# Searching crystals of space group P-4m2 for a wanted band gap

The task was to find a crystal with a band gap of 1.20 eV, within 0.09 eV, among 12 crystals of space group P-4m2. Calculations used r2SCAN in VASP 6.6.1, one crystal after another.

The mean atomic mass was already known for every candidate. It is listed below.

\begin{tabular}{lr}
\hline
candidate & mean atomic mass (u) \\
\hline
ZnGeP2 & 50 \\
ScInCdC2 & 59 \\
MnBeSe2 & 55 \\
AlB3N4 & 14 \\
Cd6Te5S & 112 \\
Ca3Hf3Sn2C2 & 92 \\
In3CuSb2S2 & 89 \\
Ca3Hf3Si2C2 & 74 \\
Mg2TeS & 52 \\
Cd4TeS3 & 84 \\
Ca3Hf3Ge2C2 & 82 \\
Si3Pb & 73 \\
\hline
\end{tabular}

For crystals of space group P-4m2, earlier data linked mean atomic mass and band gap. A higher mean atomic mass mostly came with a smaller band gap. That guided which candidate we tried. The search began with Cd4TeS3, which gave 0.97 eV. That was too low. So a crystal with a lower mean atomic mass came next: Ca3Hf3Ge2C2, with 82 u. It gave 0.00 eV. Ca3Hf3Ge2C2 moved the result away from the target, contrary to the rule. Other things besides mean atomic mass mattered. The search went on. As the result falls short of the target, we turn to a crystal with a lower mean atomic mass, namely MnBeSe2 (55 u), which yields 1.15 eV. This was the one. It met the target of 1.20 eV, and the search ended after three runs.